Share of Sn replaced by C as a means of setting the lattice parameter a of Sn (diamond)

We seek the share of Sn replaced by C at which the lattice parameter a of Sn (diamond) equals 5.05 Å to within 0.10 Å. The calculations use PBEsol as implemented in the unnamed code. Runs are limited to 0, 12.5, 50, 87.5 and 100 %, and no intermediate settings are available.

We begin at 0 %, which gives 6.54 Å. At the extreme setting used first, the value was too high. Settings on one side are therefore the only ones left, and 50 % was tried next. It gave 5.03 Å. With this, the target of 5.05 Å is met within the tolerance, and the search stops here. From an interpolation between the runs, exactly 5.05 Å would lie near 49.3 %.